Using LDA in the unnamed code, we calculate the band gap of 14 crystals that contain oxygen one at a time until one comes to 1.30 eV, within 0.20 eV.

The table below lists the known mean atomic mass of each candidate.

```
candidate         structure  mean atomic mass (u)
Ca3V2O8                C2/m                    27
LaScO3                 Pnma                    46
CaTiO3                 Imma                    27
KTaO3      cubic perovskite                    54
HgO                  P3_121                   108
Ga2O3                Cmc2_1                    37
In2O                  P-3m1                    82
CaSnO3                  R-3                    41
MgIn2O4                Imma                    45
NaNbO3               P4/mbm                    33
MgO                   Pm-3n                    20
Ag3O                  P-31m                    85
HfO2               P4_2/mnm                    70
Cs2O                   R-3m                    94
```

For crystals that contain oxygen, earlier results suggest that the band gap is mostly smaller where the mean atomic mass is higher. We let this guide the search.

Our first choice is KTaO3. Its band gap is 2.13 eV.

The value is too high. HfO2 has a higher mean atomic mass, namely 70 u, so it comes next, giving 3.88 eV.

For HfO2 the result moved the wrong way, against the rule of thumb, which shows that the mean atomic mass does not settle everything. The search continues. To bring the result down, we choose HgO, whose mean atomic mass is higher at 108 u. The calculation gives 1.35 eV.

So this is the crystal in question, and no further candidates need to be checked.